Our task is to find, among 12 crystals that contain copper, a crystal whose density equals 5.180 g/cm³ within 0.200 g/cm³. Calculations with r2SCAN in GPAW 26.7.0 are carried out for one candidate at a time. We have at our disposal the mean atomic mass of each candidate, listed in the table below.

```
candidate,structure,mean atomic mass (u)
AlCuNF,P3m1,31
Al2CuRu,P4/mmm,55
Cu2AgSn,Heusler,88
Cu5AuSn6,P-3m1,102
Zr3Cu,Cu3Au type,84
LiCuH2,P4/mmm,18
VCu3Se4,P-43m,70
Cu3Se2,P-42_1m,70
VCu3SeS3,R3m,52
CaCuAs,P6_3/mmc,60
FeCu2,fluorite,61
Cu2ZnSnSe4,I-4,78
```

For crystals that contain copper, earlier results indicate that the density is mostly higher where the mean atomic mass is higher. The choice of candidate is guided accordingly. Starting with Cu2ZnSnSe4, we obtain 5.627 g/cm³. This is too high, so a crystal with a lower mean atomic mass is taken next: VCu3Se4, with a mean atomic mass of 70 u. It gives 5.276 g/cm³. This meets the requirement, and the search is complete after two runs.